**Target minimum direct gap of Ba2ZrPbO6 (P4/mmm) via control of biaxial strain in the (110) plane**

Objective: find the biaxial strain in the (110) plane at which the minimum direct gap of Ba2ZrPbO6 (P4/mmm) reaches 1.640 eV within 0.010 eV. Each run is a PBE calculation in VASP 6.6.1. Runs are available only at the following settings: -1, -0.5, 0, +0.5 and +1 %.

The initial calculation at 0 % yields 1.547 eV. The value is too low, and the direction of change is not yet known. A second run at +1 % gives 1.434 eV. Assuming a linear dependence between the last two runs gives -0.82 %. The closest setting available, -1 %, yields 1.640 eV. The tolerance is met. No further runs are made.